### Search over biaxial strain in the (010) plane for the target mean nearest-neighbour distance of YSc3InN5 (Cm)

The goal is the biaxial strain in the (010) plane that brings the mean nearest-neighbour distance of YSc3InN5 (Cm) to 2.2395 Å, with a tolerance of 0.0010 Å. The runs use PET-OMAD-S in UPET 0.3.1. For this question, the workflow performs runs at -1.5, -1, -0.5 and 0 % and at no intermediate setting.

At −1 %, the first calculation yields 2.2271 Å. The value so far is too low. Since stretching a crystal usually moves its atoms apart, the search moves to −0.5 %, which gives 2.2341 Å.

A linear estimate from the last two runs puts the target near −0.11 %. We run at 0 %, the closest available setting, and obtain 2.2402 Å. That is within the tolerance, which ends the search after three runs.